The aim is to find the strain along [0001] under uniaxial stress at which the volume per atom of NiCu (R-3m) reaches 11.254 Å³, to within 0.010 Å³. The volume per atom is calculated with MEAM in LAMMPS. Calculations are available only at the following settings: -1.5, 0, +1.5 and +3 %.

The first setting tried is 0 %, and the value there is 11.344 Å³.

As the result to date is too high, and because stretching a crystal usually gives it more volume, the search moves to −1.5 %. This gives 11.260 Å³. This value is acceptable, being within the tolerance, and the search concludes with two runs in all.